### Finding the thickness of a film with (010) faces at which ZrTe (Pnma) reaches a target work function

To find the thickness of a film with (010) faces that gives ZrTe (Pnma) a work function of 4.084 eV (within 0.002 eV), I ran a series of LDA calculations in CP2K 2026.2. Only the following settings can be run: 3.7, 5.6, 7.5 and 9.3 Å.

I started at 3.7 Å, which gives 4.179 eV. At an end of the range, the first value was too high. There is nothing further out to try, so the search steps inward to 7.5 Å, where the value is 4.083 eV. That counts as a match for the target, and the search is finished after two runs.